The pressure at which the elastic constant C11 of CaF2 (fluorite) reaches 166.69 GPa, within 4.00 GPa, is sought by calculations with PBEsol in Quantum ESPRESSO 7.5. Runs are restricted to 0, 4, 8 and 16 GPa.

The search is started at 8 GPa, where 208.55 GPa is obtained. This is too high, and one run does not show which way to go, so a second run is made at 4 GPa. It gives 188.17 GPa. A linear estimate from the last two runs places the target at about −0.2 GPa. The run is made at 0 GPa, the nearest available setting, and gives 166.80 GPa. At 0 GPa, the value of 166.80 GPa lies within the tolerance of the target, and the search is ended after three runs.